We search 12 crystals that contain indium for a crystal whose mean nearest-neighbour distance is 2.848 Å to within 0.040 Å. Each candidate is calculated separately with MACE-MPA-0, using MACE.

Each candidate is listed with its mean atomic mass, which is known beforehand.

| candidate | structure | mean atomic mass (u) |
|---|---|---|
| AlGa6InAs8 | Pm | 72.47 |
| AlInSe2 | P4/mmm | 74.94 |
| GaIn3Pt2 | P-4m2 | 134.06 |
| ScGaIn2O6 | R3 | 44.03 |
| AlGa4InP6 | P3m1 | 50.54 |
| Al2Ga3InAs6 | P31m | 68.96 |
| In2CuSn3 | P6_3/mmc | 108.22 |
| InCuC2O6 | R-3 | 29.84 |
| In2Tl | P6/mmm | 144.67 |
| Sc3Al2InN6 | Pmm2 | 32.31 |
| ZnAlInO4 | Imma | 38.74 |
| InAg2Au | Heusler | 131.88 |

Earlier results for crystals that contain indium show that those with a higher mean atomic mass mostly have a larger mean nearest-neighbour distance, and we use this to guide the choice.

First, In2Tl is calculated, with a result of 3.222 Å. The result lies above the target, so we pick In2CuSn3, whose mean atomic mass of 108.22 u is lower. Its result is 2.868 Å. With this result inside the tolerance, the search stops here, after two runs.